### The volume per atom of BN (zinc blende) as a function of isotropic strain

We want to find the isotropic strain at which BN (zinc blende) has a volume per atom of 5.0 Å³, to within 0.1 Å³. The calculations use PBEsol in the unnamed code. In this set of calculations, runs are possible at -5.06, -4, -2.79, -1.83 and 0 % and nowhere in between.

Our first calculation is at 0 %, and it gives 5.9 Å³. So far the result is too high. We know that a stretched lattice has more volume per atom. That points us to -2.79 %, and this run gives 5.4 Å³. A straight line through the last two runs reaches the target at about -5.02 %. The nearest available setting is -5.06 %, and it gives 5.0 Å³. That meets the target, so we stop after three runs.